We search among 10 crystals of two elements for one with a volume per atom of 15.36 Å³ within 0.30 Å³, computing one candidate at a time with PBE in VASP.

We start from the mean atomic mass, which is known for all candidates:

\begin{tabular}{lrr}
\hline
candidate & structure & mean atomic mass (u) \\
\hline
Si3B4 & P6\_3/m & 18.21 \\
Al2C & F-43m & 21.99 \\
Li2Si3 & C2/m & 19.63 \\
TiO3 & P6\_3/mmc & 23.97 \\
NiSi5 & P1 & 33.19 \\
TiO2 & P4\_2nm & 26.62 \\
ZnO & I-43m & 40.69 \\
AsSe2 & C222 & 77.62 \\
CuH3 & P1 & 16.64 \\
Al2P3 & P-3m1 & 29.38 \\
\hline
\end{tabular}

Among crystals of two elements, a higher mean atomic mass mostly goes with a larger volume per atom, according to earlier results. We use this to pick the next candidate. Candidate one is CuH3, which yields 8.35 Å³. Since the result is too low, we go to a higher mean atomic mass: ZnO, at 40.69 u, gives 15.51 Å³. With its value inside the tolerance around the target of 15.36 Å³, this crystal completes the search after two runs.